## Adjusting the shear strain between [11-20] and [1-100] to set the mean nearest-neighbour distance of Li2MoGeO6 (R-3)

In this section, the shear strain between [11-20] and [1-100] was sought at which the mean nearest-neighbour distance of Li2MoGeO6 (R-3) reached 1.9226 Å to within 0.0008 Å. The runs were made with PET-OMat-S in UPET. Calculations could be performed at 0, +1.5, +3 and +4.5 %, and at these settings alone.

At 0 %, the first calculation yielded 1.9264 Å. The first run used the extreme setting at one end of the available range, and its value was already too high. Only settings on one side of it could therefore bring the value down, and the next run used +1.5 %, which gave 1.9243 Å. By a linear estimate through the last two points, the target lay at about +2.7 %. At +3 %, the nearest setting that could be used, the result was 1.9201 Å. +1.5 % and +3 % were neighbouring settings, and the target of 1.9226 Å lay between their results, yet neither came within the tolerance. The closer was +1.5 %, with 1.9243 Å. A straight line between the two results reached the target at about +2.1 %.